The aim is to find, among 10 films with (110) faces, a crystal whose ionisation energy comes to 5.877 eV within 0.080 eV. The ionisation energy of one candidate at a time is calculated with LDA in VASP 6.6.1. Structural relaxation was done in a separate, earlier step with PBE, and the values here were computed on the resulting structures.

The table below shows the band gap of every candidate, as known from earlier calculations.

| candidate | crystal structure | film | band gap (eV) |
|---|---|---|---|
| InSb(110) | zinc blende | 7.0 Å | 0.3 |
| InP(110) | zinc blende | 8.4 Å | 1.1 |
| Y2Si2O7(110) | C2/m | 16.3 Å | 4.1 |
| PbSnS2(110) | Pmc2_1 | 14.8 Å | 1.1 |
| Ca3BN3(110) | P4/mmm | 7.6 Å | 0.8 |
| GeSnH(110) | – | 9 Å, H-capped, H at the surface | 0.5 |
| Ga2Ag2TeS3(110) | – | 8 Å, Te at the surface | 1.6 |
| Ge5Sn(110) | C2/m | 7.9 Å, H-capped | 1.2 |
| AlBAs2(110) | C2/m | 3.5 Å | 0.2 |
| SiGeO4(110) | C222_1 | 15.2 Å | 3.8 |

Among films with (110) faces, earlier results indicate that a larger band gap mostly goes with a higher ionisation energy, so the search was steered by the band gap of each candidate.

The search starts with InSb(110), whose ionisation energy comes out at 4.824 eV.

Being below the target, this calls for a larger band gap. The next candidate is therefore Ga2Ag2TeS3(110), whose band gap of 1.6 eV leads to 5.757 eV.

That result is too low, so the next candidate is a crystal with a larger band gap: SiGeO4(110), whose band gap is 3.8 eV. It gives 8.560 eV.

The search therefore closed without finding a suitable crystal. Both the rule that guided it and the values obtained so far suggest a band gap between 1.6 eV and 3.8 eV, yet none of the candidates still untried lies within those bounds. The value for Ga2Ag2TeS3(110), 5.757 eV, was the closest one reached.